## A crystal with a chosen maximum zone-centre phonon frequency without LO shift from among crystals of space group P3m1

Which of 16 crystals of space group P3m1 has a maximum zone-centre phonon frequency without LO shift of 652.6 cm⁻¹, within 20.0 cm⁻¹? We calculate the maximum zone-centre phonon frequency without LO shift one candidate at a time with PET-OMAD-S in UPET.

For each candidate, the mean nearest-neighbour distance is already known from earlier calculations:

```
candidate,mean nearest-neighbour distance (Å)
Si2Ge2PbC,2.274
GePb4C,2.612
NaBSe2,2.183
Mg2Cd4Te3Se3,2.673
TiTaNb2C2,2.158
HgSnAsN,2.262
Cu2AuBr3,2.407
Zr2VCN2,2.182
TaNbWC3,2.196
Zn3HgTe2S2,2.455
ZrTa3Al2C2,2.348
AlGa2Sb3,2.649
InB2N3,1.620
TaGe2Sn,2.543
MgCd3Te2S2,2.594
Ga2InSbP2,2.463
```

Since earlier results for crystals of space group P3m1 mostly pair a larger mean nearest-neighbour distance with a lower maximum zone-centre phonon frequency without LO shift, we choose candidates accordingly.

Our first calculation, for Zr2VCN2, yields 629.9 cm⁻¹. The value is too low, and TiTaNb2C2, having a smaller mean nearest-neighbour distance of 2.158 Å, is therefore examined. It gives 646.6 cm⁻¹. This crystal is the one we were looking for, and the search ends here after two runs.